This search asks which of 10 crystals that contain aluminium has a shear modulus of 62.8 GPa to within 3.0 GPa. Candidates are calculated one by one with PET-OMat-S, using UPET 0.3.1.

Here are the volumes per atom of the candidates, from calculations done before.

```
candidate   structure  volume per atom (Å³)
TaAl2Co          Fmmm                  14.8
AlFe2Re       Heusler                  12.4
LuYMgAl         F-43m                  24.1
Al2Ga2AsP3       Fmm2                  21.5
Cr6AlSiC4       P-6m2                  10.1
Sc2Al3InN6         Cm                  10.3
AlAgPtRu        F-43m                  15.1
ZnAl2O4        spinel                   9.8
Ti2Al2Cu          R3m                  15.9
AlCuO2           R-3m                  10.2
```

Among crystals that contain aluminium, a larger volume per atom has in earlier results mostly gone with a lower shear modulus, and we use this to pick the next candidate.

We start with Cr6AlSiC4, which gives 117.2 GPa. This is too high, so we go to a crystal with a larger volume per atom: Ti2Al2Cu, whose volume per atom is 15.9 Å³. It gives 23.6 GPa. From the last two results, a linear estimate suggests a volume per atom of about 13.5 Å³. We take AlFe2Re, the nearest remaining crystal at 12.4 Å³, and get 64.0 GPa. This crystal meets the target of 62.8 GPa, so the search stops after three runs.